Finding a crystal with a given surface energy among films with (111) faces

The aim was to find, among 11 films with (111) faces, a crystal with a surface energy of 0.455 J/m² within 0.090 J/m². Calculations used PBEsol in VASP, one candidate after another.

The table below lists the mean nearest-neighbour distance of each candidate from earlier calculations.

\begin{tabular}{lrrr}
\hline
candidate & crystal structure & film & mean nearest-neighbour distance (Å) \\
\hline
In(111) & bcc & 6.4 Å & 3.152 \\
Mg2Si(111) & antifluorite & 7.3 Å & 2.698 \\
Ni3Si(111) & Cu3Au type & 8.0 Å & 2.418 \\
Cu3Pt(111) & Cu3Au type & 4.2 Å & 2.531 \\
Cs2IrCl6(111) & Fm-3m & 17.5 Å & 2.598 \\
Mg2Pb(111) & antifluorite & 15.9 Å & 2.925 \\
Co3Mo(111) & Cu3Au type & 6.1 Å & 2.461 \\
MgAg3(111) & Cu3Au type & 4.7 Å & 2.869 \\
Al3Ag(111) & Cu3Au type & 7.0 Å & 2.845 \\
Rb2WCl6(111) & Fm-3m & 17.0 Å & 2.601 \\
FePd3(111) & Cu3Au type & 4.4 Å & 2.552 \\
\hline
\end{tabular}

Earlier results for films with (111) faces show that those with a larger mean nearest-neighbour distance mostly have a lower surface energy. We used this to guide the choice.

1. The first candidate is MgAg3(111). Its surface energy is 0.953 J/m².
2. The value is too high. The next candidate, Mg2Pb(111), has a larger mean nearest-neighbour distance of 2.925 Å and gives 0.454 J/m².

The result is within the tolerance, so the search ends with this crystal after two runs.